Calculations with PET-OMat-S in UPET are used to find the strain along [001] under uniaxial stress for which W5Te8 (C2/m) attains a volume per atom of 24.102 Å³, to within 0.020 Å³. The settings considered here are restricted to -1.5, -0.75, 0, +0.75 and +1.5 %.

At 0 %, a value of 24.295 Å³ is obtained. It is known that stretching a crystal usually gives it more volume. With the current value too high, the calculation was therefore repeated at -0.75 %, which yielded 24.203 Å³. A straight line through the last two runs reaches the target at about -1.57 %. The nearest available setting, -1.5 %, gives 24.112 Å³. With this value, the target of 24.102 Å³ is met within the tolerance, so the search was ended after three runs.